**Determination of the biaxial strain in the (001) plane giving a set density for LaAlO3 (I4/mcm)**

For LaAlO3 (I4/mcm), which biaxial strain in the (001) plane gives a density of 6.35 g/cm³ within 0.01 g/cm³? Calculations with PBE in CP2K decide. The admissible settings are 0, +1, +2 and +3 %, and no others.

Starting at +3 %: 6.11 g/cm³.

The value is too low. Given that stretching a crystal usually lowers its density, the appropriate next setting is +1 %. The run with +1 % gives 6.27 g/cm³.

The linear estimate is about 0.0 %, and the nearest setting available is 0 %. It gives 6.35 g/cm³.

This is within the tolerance, and the search ends.